Which of 10 crystals that contain sodium has a band gap of 2.838 eV, within 0.200 eV? The band gap is calculated with LAK in VASP 6.6.1 for one candidate at a time. The crystal structures had been relaxed with r2SCAN before these calculations.

Listed below is the mean atomic mass of every candidate, which is known in advance.

```
candidate           mean atomic mass (u)
BaNa6Sb (R-3m)                      49.6
Na4Mg2SeS3 (Fmm2)                   31.6
NaHSO4 (P2_1/c)                     17.2
Na2TiWO6 (P4/mmm)                   37.4
Na2HgSiO4 (C222_1)                  42.3
NaLiSe2 (P3m1)                      47.0
Na2CdSiO4 (C222_1)                  31.3
NaTeHO4 (P2_1/c)                    30.8
Na2ZnSiO4 (C222_1)                  25.4
NaNbSnBiO6 (F-43m)                  54.0
```

The choice is guided by earlier results for crystals that contain sodium: in these, a higher mean atomic mass mostly comes with a smaller band gap.

For NaTeHO4, the first candidate, the result is 3.133 eV. With the result above the target, Na2CdSiO4 is chosen for its higher mean atomic mass of 31.3 u. It gives 2.974 eV. Since this is within the tolerance of the target value, this crystal is the one that was looked for, found after two runs.